### Looking among point defects in crystals that contain barium for one with a given defect formation energy

Out of 14 point defects in crystals that contain barium, which one has a defect formation energy of 1.53 eV within 0.20 eV? Candidates are calculated one at a time with MACE-MPA-0+D3(BJ) in MACE to answer this.

Earlier calculations already give the maximum shift of a host atom for every candidate, as listed here:

| candidate | crystal structure | defect | max. shift of a host atom (Å) |
|---|---|---|---|
| Ba3Ti2SnO9 | Cmm2 | Ba vacancy (site 2 of 2), cell of 29 atoms | 0.13 |
| Ba2BiSbCl2O4 | Amm2 | Bi-on-Ba antisite (site 2 of 2), cell of 30 atoms | 0.20 |
| BaTiSi3O9 | P-6c2 | O vacancy (2-fold site), cell of 27 atoms | 0.25 |
| BaSe | rock salt | Se interstitial, cell of 33 atoms | 2.25 |
| Ba6SiGeO10 | I-42m | O vacancy (next to 1 Si), cell of 35 atoms | 0.13 |
| Ba2NbAlO6 | P4/mmm | O vacancy (next to 1 Al and 1 Nb), cell of 29 atoms | 0.16 |
| Ba3Si6N4O9 | P3 | O vacancy (site 1 of 3), cell of 43 atoms | 0.41 |
| Ba2ZrHfO6 | P4/mmm | Zr-on-Ba antisite, cell of 30 atoms | 0.54 |
| BaSrTi2O6 | Cm | O interstitial, cell of 31 atoms | 0.85 |
| BaSrZrTiO6 | F-43m | O vacancy, cell of 29 atoms | 0.15 |
| BaSrZrGeO6 | F-43m | Sr vacancy, cell of 39 atoms | 0.12 |
| Ba2NbGaO6 | P4/mmm | Ba vacancy, cell of 29 atoms | 0.11 |
| Ba2TaAlO6 | Fm-3m | Al vacancy, cell of 39 atoms | 0.10 |
| Ba2TaGaO6 | P4/mmm | O vacancy (next to 1 Ga and 1 Ta), cell of 29 atoms | 0.08 |

Among point defects in crystals that contain barium, earlier results indicate that a larger maximum shift of a host atom usually goes with a lower defect formation energy. That trend is used to guide the search.

For the first candidate, the O vacancy in Ba2TaGaO6, the calculated defect formation energy is 5.74 eV. The result is too high, so a crystal whose maximum shift of a host atom is larger comes next. That is the O interstitial in BaSrTi2O6 (0.85 Å), which gives 1.58 eV. This crystal fits the requirement, so no further candidates need to be checked.